## Matching a maximum zone-centre phonon frequency without LO shift specification within crystals that contain tellurium

Target: a maximum zone-centre phonon frequency without LO shift of 201.6 cm⁻¹, within 10.0 cm⁻¹, among 13 crystals that contain tellurium. Each candidate is calculated in turn with PET-OMAD-S in UPET.

Listed below is the mean atomic mass of each candidate, known in advance.

```
candidate	mean atomic mass (u)
Li3BiTe4 (I-42m)	92.5
Cd3Te2Se (P-3m1)	111.9
Zn7HgTe2Se6 (Amm2)	86.7
PbTe (zinc blende)	167.4
SnPb4Te2Se3 (Cm)	144.0
Ti2P4Te (P-6m2)	49.6
ZnTe5 (Pmna)	117.2
Ga5Te3S2 (I4/mmm)	79.6
CdPb2Te3 (P-3m1)	151.6
KScTeS (Pmm2)	60.9
ZnHg2Te3 (I-4m2)	141.6
ZnPbTe2 (R-3m)	131.9
CdCu2GeTe4 (I-4)	102.8
```

Within crystals that contain tellurium, the mean atomic mass and the maximum zone-centre phonon frequency without LO shift have tended to move in opposite directions: those with a higher mean atomic mass mostly have a lower maximum zone-centre phonon frequency without LO shift. This informs the choice.

The first candidate is KScTeS, and its maximum zone-centre phonon frequency without LO shift comes out as 314.5 cm⁻¹.

Too high. Moving to a higher mean atomic mass, the next candidate is Li3BiTe4 (92.5 u), which gives 373.7 cm⁻¹.

Contrary to the trend, Li3BiTe4 moves the result away from the target. The search proceeds with mean atomic mass as a rough guide only. Next, SnPb4Te2Se3, picked for its higher mean atomic mass of 144.0 u because the last value was too high. It returns 145.7 cm⁻¹.

A straight line through the last two results puts the target at a mean atomic mass of about 131.4 u. Of the remaining candidates, ZnPbTe2 comes nearest (131.9 u), and it gives 119.6 cm⁻¹.

ZnPbTe2 goes against the rule of thumb, showing that mean atomic mass does not fully determine the result. Further candidates follow. With the result too low, the search moves to CdCu2GeTe4, whose mean atomic mass is 102.8 u, a lower value. It yields 202.5 cm⁻¹.

That matches the target of 201.6 cm⁻¹, and the search ends after five runs.